The question is which pressure gives AlBN2 (R3m) a lattice parameter a of 2.82 Å, with a tolerance of 0.01 Å. rev-vdW-DF2 calculations in CP2K settle it. Only the settings 0, 2.5, 5 and 10 GPa are available for calculation, and no values in between can be run.

A first run at 0 GPa yields 2.86 Å. It is known that pressure usually shortens the lattice parameters. Because the current value is too high, the next run used 2.5 GPa and obtained 2.85 Å. Drawing a straight line through the last two results puts the target near 10.0 GPa. The run at 10 GPa, the nearest setting, gives 2.82 Å. Since the result is within the tolerance, the search ends.